# Search for a target formation energy among crystals that contain zinc

The formation energy of 12 crystals that contain zinc is calculated one candidate after another with PBE in Quantum ESPRESSO, until one is within 0.060 eV/atom of -0.351 eV/atom. For all candidates the mean atomic mass is known in advance. The values are:

```
candidate     structure  mean atomic mass (u)
MgZnCd2Co2O6         Cm                  44.0
Mg2Zn3Se5           R3m                  64.0
HfTiV2Zn12       I4/mmm                  69.6
Li2TiZnO4         P-6m2                  23.9
MgZn2Cd2O5          R3m                  46.0
Zn3SO2             Imm2                  43.4
Hf4ZnSi            I422                 134.6
MgZn3O4           P-43m                  35.6
ZnGa2Cd2GeO8         Cm                  45.0
ZnPb3Te3Se          R3m                 143.6
Zn4CdO5             R3m                  45.4
MgZn3CdTe5          R3m                  97.1
```

For crystals that contain zinc, earlier results indicate that the formation energy is mostly higher when the mean atomic mass is higher. This rule guided the next choice. ZnGa2Cd2GeO8 is calculated first. Its formation energy is -1.420 eV/atom. The result is too low, so a crystal with a higher mean atomic mass is chosen next: Hf4ZnSi, with 134.6 u. It gives -0.413 eV/atom. A straight line through the last two results puts the target at a mean atomic mass of about 140.1 u. Of the candidates left, ZnPb3Te3Se comes nearest, with 143.6 u, and it gives -0.324 eV/atom. This crystal is therefore the one that was looked for.